We search 13 crystals that contain ruthenium for a density of states near the Fermi level of 0.677 states/eV per atom, allowing 0.030 states/eV per atom either way. One candidate at a time, the density of states near the Fermi level is calculated with PBE in Quantum ESPRESSO 7.5.

From earlier calculations, we already know the mean nearest-neighbour distance of each candidate. The table below lists these values.

| candidate | mean nearest-neighbour distance (Å) |
|---|---|
| Sc2FeRuO6 (R3) | 2.021 |
| CaRuO3 (I4/mcm) | 2.075 |
| NiRu (CsCl type) | 2.526 |
| Al2CoRu (P4/mmm) | 2.529 |
| Al3RuW (I4mm) | 2.619 |
| RuSi2 (fluorite) | 2.457 |
| Sr2NbRuO6 (I4/m) | 2.131 |
| CoNiRu2 (Pmmm) | 2.583 |
| YRu2Si2 (I4/mmm) | 2.538 |
| TiCoRuMo (Pmmm) | 2.652 |
| TaRuC2 (P4/mmm) | 2.198 |
| MnAlRu6 (P4/mmm) | 2.651 |
| KLaRu2O6 (P4/mmm) | 2.118 |

Earlier results for crystals that contain ruthenium show that those with a larger mean nearest-neighbour distance mostly have a higher density of states near the Fermi level as well. We use this to guide the choice among the candidates.

1. The search opens with NiRu, whose calculated density of states near the Fermi level is 1.208 states/eV per atom.
2. The value lies above the target, so we turn to KLaRu2O6, whose mean nearest-neighbour distance of 2.118 Å is smaller. It comes out at 0.696 states/eV per atom.

So this crystal is the one we were searching for, and we can stop here.